The question was which of 11 crystals that contain phosphorus has a density of 6.040 g/cm³, within 0.200 g/cm³. The density was calculated with PBE+D4 in VASP 6.6.1, for one candidate at a time. The following table lists the mean atomic mass of each candidate, as already known:

| candidate | structure | mean atomic mass (u) |
|---|---|---|
| NbP | I4_1md | 62 |
| Ca3AsP | Pm-3m | 45 |
| CaMn2P2 | P-3m1 | 42 |
| GaP | zinc blende | 50 |
| EuZn2P2 | P-3m1 | 69 |
| PtP | wurtzite | 113 |
| AlP | zinc blende | 29 |
| BPO4 | I-4 | 18 |
| BP | zinc blende | 21 |
| InP | rock salt | 73 |
| YNi2P2 | I4/mmm | 54 |

For crystals that contain phosphorus, a higher mean atomic mass has been found in earlier results to go mostly with a higher density. The choice was guided by this.

A value of 3.040 g/cm³ was obtained for BP, the first candidate.

Too low a result was obtained, and the next candidate, GaP, was picked for its higher mean atomic mass of 50 u. Its result is 4.169 g/cm³.

To bring the result up, EuZn2P2 was taken next, as its mean atomic mass of 69 u is higher. It gave 6.012 g/cm³.

The target of 6.040 g/cm³ is met within the tolerance, so this crystal is the one that was sought.